## Which pressure gives the wanted mean nearest-neighbour distance for HfGeO3 (Amm2)

I want the pressure at which the mean nearest-neighbour distance of HfGeO3 (Amm2) reaches 1.9302 Å, within 0.0008 Å. I calculate it with PET-OMAD-S in UPET 0.3.1. Runs are possible at 0, 3, 6 and 9 GPa only.

I begin with 0 GPa and get 1.9465 Å. The value so far is too high. Since pressure usually brings the atoms closer together, I moved to 6 GPa, which gave 1.9352 Å. A linear estimate gives about 8.7 GPa. I take 9 GPa, the nearest setting, and get 1.9297 Å. 9 GPa meets the target with 1.9297 Å. I needed three runs.